**Selecting from crystals of space group Amm2 by minimum direct gap**

Using PBE in VASP, we calculate the minimum direct gap of 14 crystals of space group Amm2 one after the other until one reaches 3.03 eV within 0.10 eV. The starting point is the volume per atom of each candidate, which earlier calculations supply as follows.

```
candidate,volume per atom (Å³)
Al2Ga2AsP3,21.52
Zr3HfSe8,24.18
KLiH2O2,12.82
RbLuTi2O6,12.53
KNa2S3,25.87
Zn2CdSnO4,15.97
KSn2BiO6,14.22
RbLiTa2O6,13.11
KLiTa2O6,12.87
KHf2AlS5O,22.92
AlGaIn6Se8,29.37
Mg2ZnGeO4,13.93
NaLaZr2O6,14.35
NaLiTa2O6,12.62
```

The choice of the next candidate follows a trend seen in earlier results for crystals of space group Amm2: a larger volume per atom mostly comes with a smaller minimum direct gap.

1. The first candidate is KHf2AlS5O, and its minimum direct gap comes out as 1.26 eV.
2. We are below the target and move to KLiH2O2, whose volume per atom of 12.82 Å³ is smaller. This gives 3.08 eV.

The crystal therefore satisfies the condition, and the search stops here.